Exercise: at which strain along [0001] under uniaxial stress does the density of Si5SnC6 (P3m1) reach 3.92 g/cm³, within 0.01 g/cm³? We answer this with calculations using GFN1-xTB in tblite 0.8.0. The runs can be done at 0, +1.5, +3 and +4.5 %. No other settings are possible.

The first run is at 0 %. It gives 3.96 g/cm³.

The value so far is too high. We know that stretching a crystal usually lowers its density. So the next setting is +3 %, on the side this points to. It gives 3.87 g/cm³.

Draw a straight line through the last two results. It meets the target near +1.3 %. We run at +1.5 %, the closest setting. The result is 3.91 g/cm³.

That is within the tolerance, and no further run is needed.